We searched among 12 tin-doped crystals for one with a substitution energy of 6.760 eV, within 0.300 eV, calculating the substitution energy of one candidate at a time with HSE06 in the unnamed plane-wave code. Before the search, we gathered the distance to the site's neighbours of each candidate from earlier calculations:

<table>
<tr><th>candidate</th><th>crystal structure</th><th>defect</th><th>mean distance to neighbours (Å)</th></tr>
<tr><td>Ga4CdSb4Se</td><td>R3m</td><td>Sn-doped, cell of 30 atoms</td><td>2.638</td></tr>
<tr><td>V5S4</td><td>I4/m</td><td>Sn-doped, cell of 27 atoms</td><td>2.632</td></tr>
<tr><td>CaAl2O4</td><td>P2_1/m</td><td>Sn-doped, cell of 28 atoms</td><td>2.156</td></tr>
<tr><td>SrAgBiSe3</td><td>P2_1/m</td><td>Sn-doped, cell of 24 atoms</td><td>2.893</td></tr>
<tr><td>Sc2O3</td><td>C2/m</td><td>Sn-doped, cell of 30 atoms</td><td>2.148</td></tr>
<tr><td>Ti2GaC</td><td>P6_3/mmc</td><td>Sn-doped, cell of 32 atoms</td><td>2.969</td></tr>
<tr><td>AlCuPt2</td><td>P4/mmm</td><td>Sn-doped, cell of 32 atoms</td><td>2.763</td></tr>
<tr><td>Ga2Mo2C</td><td>P6_3/mmc</td><td>Sn-doped, cell of 40 atoms</td><td>2.925</td></tr>
<tr><td>Y2O3</td><td>C2/m</td><td>Sn-doped, cell of 30 atoms</td><td>2.457</td></tr>
<tr><td>Sr2ZnSb2</td><td>Ibam</td><td>Sn-doped, cell of 30 atoms</td><td>2.713</td></tr>
<tr><td>Nb4Al3</td><td>P6/mmm</td><td>Sn-doped, cell of 28 atoms</td><td>2.868</td></tr>
<tr><td>Nb2GaC</td><td>P6_3/mmc</td><td>Sn-doped, cell of 32 atoms</td><td>3.009</td></tr>
</table>

The choice was guided by earlier results for tin-doped crystals: among them, a larger distance to the site's neighbours mostly came with a lower substitution energy. We began with Sn-doped Nb4Al3 and obtained 1.095 eV. The value lay below the target, so the search moved to a smaller distance to the site's neighbours. For Sn-doped Y2O3, with 2.457 Å, the calculation gave 6.954 eV. With the value inside the tolerance around the target of 6.760 eV, this crystal was the answer, found after two runs.